Progress report: searching crystals of space group Pmc2_1 that contain oxygen for a given band gap

Among 11 crystals of space group Pmc2_1 that contain oxygen, I am looking for one with a band gap of 4.27 eV, within 0.10 eV. I calculate the band gap one candidate at a time with PBEsol in Quantum ESPRESSO 7.5. Here are the known values of the volume per atom for the candidates, taken from earlier calculations.

```
candidate  volume per atom (Å³)
HfTiO4                   18.362
ZnGeO2                   14.971
ZrTiO4                   18.419
TiSiO4                   18.658
InCuSnO4                 11.832
ZrHfO4                   20.787
CsRbAs2O4                20.997
InHgSnO4                 13.638
ZnCdO2                   13.834
MgZnO2                   11.822
TaNbO5                   17.189
```

I used a trend from earlier results for crystals of space group Pmc2_1 that contain oxygen. Those with a larger volume per atom mostly also have a larger band gap.

The first candidate is TiSiO4, with a band gap of 3.75 eV. The value is below the target. I therefore chose ZrHfO4, with its larger volume per atom of 20.787 Å³, and got 4.32 eV. This crystal is the one that matches the target of 4.27 eV, so the search is complete.